There are 9 sheets that contain mercury to choose from. We want one with an energy above the bulk of 0.41 J/m², give or take 0.01 J/m². We calculate one candidate at a time with PBE+D3(BJ) in VASP 6.6.1. Earlier calculations give the mean nearest-neighbour distance for each candidate. They are listed in the table below.

| candidate | form | mean nearest-neighbour distance (Å) |
|---|---|---|
| HgSbS3 | 2 layers | 2.3894 |
| HgPSe3 | single layer | 2.2836 |
| CdHgPCl | 2 layers | 2.5491 |
| HgPbTeSe | 2 layers | 2.8119 |
| HgSnSe3 | 2 layers | 2.7219 |
| HgSnSe2 | 4 layers | 2.6513 |
| Hg3B2O6 | 2 layers | 1.5601 |
| MgHgI4 | single layer | 2.7746 |
| Hg2GeO4 | single layer | 1.8396 |

Among sheets that contain mercury, a larger mean nearest-neighbour distance mostly goes with a lower energy above the bulk. This is known from earlier results. It guided my choice.

1. The first candidate is Hg2GeO4. Its energy above the bulk comes out as 0.85 J/m².
2. The value is too high, so the next crystal needs a larger mean nearest-neighbour distance. We try HgPbTeSe (2.8119 Å) and get 0.33 J/m².
3. From the last two results, a straight line suggests a mean nearest-neighbour distance near 2.6623 Å. We take HgSnSe2, whose mean nearest-neighbour distance is 2.6513 Å. The result is 0.51 J/m².
4. A straight line through the last two results puts the target at a mean nearest-neighbour distance of about 2.7405 Å. Of the crystals left, HgSnSe3 comes closest, at 2.7219 Å. It gives 0.41 J/m².

This is within the tolerance. So this crystal is the one, found after four runs.